**ZrMo2 (cubic Laves): setting the volume per atom by varying the pressure**

A volume per atom of 17.299 Å³, within 0.040 Å³, is targeted for ZrMo2 (cubic Laves) by varying the pressure. All runs were made in UPET 0.3.1 with PET-OMAD-S. Calculations can be carried out at 0, 2.5, 5 and 10 GPa only.

At 0 GPa, a value of 17.790 Å³ is obtained. The value so far is too high. Since pressure lowers the volume per atom, the next run uses 5 GPa, which gives 17.313 Å³. This falls within the tolerance, so the search is complete after two runs.